This section finds the biaxial strain in the (110) plane giving Na2Se (antifluorite) a density of 2.87 g/cm³, within 0.01 g/cm³, using LDA calculations in SIESTA. Calculations are available only at -2, -1, 0, +1 and +2 %.

The first run, at 0 %, gives 2.80 g/cm³. -1 % is chosen next. The value so far is too low, and stretching a crystal usually lowers its density. The run with -1 % gives 2.84 g/cm³.

Fitting a straight line to the last two results puts the target near -1.8 %. The run at -2 %, the closest available setting, gives 2.87 g/cm³. The result matches 2.87 g/cm³ within the tolerance. The search ends after three runs.